Problem: for TaP (I4_1md), which strain along [001] under uniaxial stress brings the uniaxial stress to 2.50 GPa within 0.50 GPa? Each trial is an HSE06 calculation in the unnamed code. Only the settings -2, -1, +1 and +2 % can be used for runs.

We begin at -1 % and obtain -2.39 GPa. With the value too low and given that more stretching needs more tensile stress, the search moves to +2 %. Result: 5.35 GPa.

By a straight line through the last two runs, the target lies at about +0.9 %. Running +1 %, the closest available, yields 2.72 GPa. The result meets the target 2.50 GPa within the tolerance, so no further run is needed.